Working out the biaxial strain in the (001) plane needed for a given band gap in GaIn3P4 (P-4m2)

What we set out to find was the biaxial strain in the (001) plane that brought the band gap of GaIn3P4 (P-4m2) to 0.734 eV within 0.007 eV, using PBE+D3 calculations in GPAW 26.7.0. Only the settings -1.6, -0.8, 0, +0.8 and +1.6 % are admissible for the calculations.

We started at 0 % and got 0.700 eV. The value was below the target, but a single point did not show the direction, so we tried -1.6 % next and got 0.736 eV.

So we had hit the target within the tolerance and stopped. Interpolating between the runs, we found that exactly 0.734 eV would have been reached at about -1.511 %.